Tuning Si3C (P3m1) to a wanted mean nearest-neighbour distance by varying the thickness of a film with (11-20) faces

The question is at which thickness of a film with (11-20) faces the mean nearest-neighbour distance of Si3C (P3m1) reaches 1.9972 Å, within 0.0010 Å. I answered it with PET-OMat-S calculations in UPET 0.3.1. You can't pick an arbitrary value here. Runs are possible only at 5.1, 6.7, 8.4 and 10.1 Å.

A first calculation at 10.1 Å comes out at 2.0034 Å. Too high on the first try, and that try was already at one end of the range. So the remaining candidates all lie on one side, and the next run uses 8.4 Å, giving 1.9977 Å. That meets the target within the tolerance, and the search ends here.